The search varies the biaxial strain in the (001) plane until the maximum zone-centre phonon frequency without LO shift of MgSiN2 (I-42d) matches 859.2 cm⁻¹ within 0.8 cm⁻¹, using PBEsol in VASP. Only the settings -2.4, -1.2, 0, +1.2 and +2.4 % are available for this search.

The first run, at 0 %, gives 866.1 cm⁻¹.

This is above the target. One run does not show which way to move, so a second run follows at +1.2 %. It gives 861.9 cm⁻¹.

A linear estimate from the last two runs puts the target near +2.0 %. The run at +2.4 %, the closest setting available, gives 857.7 cm⁻¹.

The settings +1.2 % and +2.4 % are neighbours, and the target of 859.2 cm⁻¹ lies between their results, but neither result falls within the tolerance. The closest is +2.4 %, with 857.7 cm⁻¹. A straight line between the two results reaches the target at about +2.0 %.

The following table gives all runs in the order in which they were made.

\begin{tabular}{lr}
\hline
strain (\%) & max. phonon at Γ, no LO shift (cm⁻¹) \\
\hline
0 & 866.1 \\
1.2 & 861.9 \\
2.4 & 857.7 \\
\hline
\end{tabular}